# Which of the crystals of four elements has the wanted maximum zone-centre phonon frequency without LO shift?

I searched 16 crystals of four elements for one with a maximum zone-centre phonon frequency without LO shift of 126.37 cm⁻¹, allowing 20.00 cm⁻¹ either way. The maximum zone-centre phonon frequency without LO shift of each candidate came from a separate LDA calculation in VASP. Previous calculations provide the mean nearest-neighbour distance of all candidates, as follows:

```
candidate   structure  mean nearest-neighbour distance (Å)
AlGaIn2Sb4      P-4m2                                 2.69
ZnCdHgS3         Imm2                                 2.41
YAlIn2N4         P2/m                                 2.19
Cs2LiYF6        Fm-3m                                 2.30
ZrTiGe2O6        P4mm                                 1.97
ZnCdSeS           R3m                                 2.38
BaCaTi2O6       I-42m                                 2.08
TaAlPb2O6      P4/mmm                                 2.07
CdSnTeSe         Pmm2                                 2.80
Be3CdSe3S         R3m                                 2.22
Zr2TeSO2         P2_1                                 2.28
SrTaSeO2       P4/mmm                                 2.29
ZrSnPb2O6        P4mm                                 2.12
Al5AgWMo       P4/mmm                                 2.70
GaB2PN2          P3m1                                 1.64
Mg2HgSeS2          Cm                                 2.46
```

A helpful pattern from earlier work on crystals of four elements is that those with a larger mean nearest-neighbour distance mostly have a lower maximum zone-centre phonon frequency without LO shift. We can use that to decide which candidate to try. I started with ZrTiGe2O6, which gives 883.79 cm⁻¹. That is too high, so the next candidate should have a larger mean nearest-neighbour distance: Al5AgWMo, with a mean nearest-neighbour distance of 2.70 Å. It gives 360.64 cm⁻¹. The result is above the target. I therefore moved to a crystal with a larger mean nearest-neighbour distance, namely CdSnTeSe (2.80 Å), which gives 138.09 cm⁻¹. That does it: CdSnTeSe gives 138.09 cm⁻¹, within range of 126.37 cm⁻¹, after three runs in total.